From a set of 12 films that contain tellurium, a crystal with a minimum direct gap of 2.245 eV is sought, with a tolerance of 0.060 eV. The minimum direct gap is computed for one candidate at a time using PBE in the unnamed plane-wave code. The mean nearest-neighbour distance of each candidate is known from earlier calculations and is listed below.

```
candidate	crystal structure	film	mean nearest-neighbour distance (Å)
Pt3Te4Se2(010)	Cm	4.0 Å	2.4995
AlAgTe2(11-20)	R-3m	8.2 Å	2.6378
Ge2SnTe2S(010)	Cm	4.2 Å	2.6600
Mg4TeSe3(11-20)	R3m	8.7 Å	2.5665
Cd3TeS2(11-20)	P-3m1	4.0 Å	2.5151
MgTe(10-10)	NiAs type	7.3 Å	2.9353
SnPb2Te2Se(10-10)	P-3m1	15.7 Å	3.0228
CdHgTeS(11-20)	R3m	8.9 Å	2.5835
Sb2As2Te3S3(010)	C2/m	4.0 Å	2.4690
ZnBe3Te2S2(11-20)	R3m	9.6 Å	2.2231
Zn3Cd2Te2S3(11-20)	R3m	4.2 Å	2.4121
CdTe(110)	zinc blende	9.4 Å	2.8126
```

Previous calculations on films that contain tellurium show a tendency for the minimum direct gap to be smaller when the mean nearest-neighbour distance is larger. This tendency informs the choice of the next candidate.

1. The first candidate is SnPb2Te2Se(10-10), whose minimum direct gap comes out as 0.556 eV.
2. Since the result falls short of the target, the next candidate should have a smaller mean nearest-neighbour distance. Sb2As2Te3S3(010), at 2.4690 Å, is selected and yields 1.526 eV.
3. Being below the target, this result points to a crystal with a smaller mean nearest-neighbour distance. ZnBe3Te2S2(11-20), whose mean nearest-neighbour distance is 2.2231 Å, gives 2.268 eV.

This crystal meets the criterion, and no further candidates need to be examined.